Among 10 films with (100) faces, which one has a net spin moment per atom of 2.1 μB, within 0.1 μB? Calculations with r2SCAN in the unnamed plane-wave code check one candidate at a time. All structures had been relaxed with PBE first. That is a different method from the one used here.

Each candidate has a known density of states near the Fermi level from earlier calculations. See the table.

```
candidate,crystal structure,film,DOS within 0.2 eV of the Fermi level (states/eV per atom)
Fe2CoNi(100),Imm2,7.4 Å,0.87
TiVO4(100),Pmn2_1,8.7 Å,0.16
TiFeB2(100),Pmn2_1,6.0 Å,0.59
VW2MoSi8(100),–,"9 Å, V at the surface",0.35
Ni2CuPt(100),–,"9 Å, Cu at the surface",0.77
Fe7Ru2C3(100),–,"8 Å, Ru at the surface",0.61
Co2Si(100),Pnma,9.8 Å,0.64
FeNi(100),C2/m,12.4 Å,0.84
MnFeCo5(100),–,"8 Å, Mn at the surface",0.67
V2SeO3(100),–,"9 Å, Se at the surface",0.30
```

Earlier results for films with (100) faces show that a higher density of states near the Fermi level mostly goes with a larger net spin moment per atom. We use this to choose.

1. Start with TiFeB2(100). The result is 0.4 μB.
2. The value is too low. A higher density of states near the Fermi level should help, so we try FeNi(100) (0.84 states/eV per atom). It gives 1.8 μB.
3. That is too low. So a crystal with a higher density of states near the Fermi level is next: Fe2CoNi(100), with 0.87 states/eV per atom. It gives 2.1 μB.

This is the crystal we were looking for.